## SnS (Pnma): in-plane stress against biaxial strain in the (100) plane

The goal is an in-plane stress of 1.03 GPa for SnS (Pnma), within 0.30 GPa. The setting varied is the biaxial strain in the (100) plane. Calculations use rev-vdW-DF2 in VASP 6.6.1. Only the settings -3, -1.5, +1.5 and +3 % are available for runs.

The starting setting is -1.5 %. The calculated value there is -1.42 GPa.

The current value is too low. It is known that more stretching needs more tensile stress. The search therefore moves to +3 %, which gives 2.13 GPa.

Fitting a straight line to the last two runs gives an estimate of +1.6 %. The run is made at +1.5 %, the nearest available setting. The result is 1.18 GPa.

The result 1.18 GPa at +1.5 % meets the target. In total, three runs were made.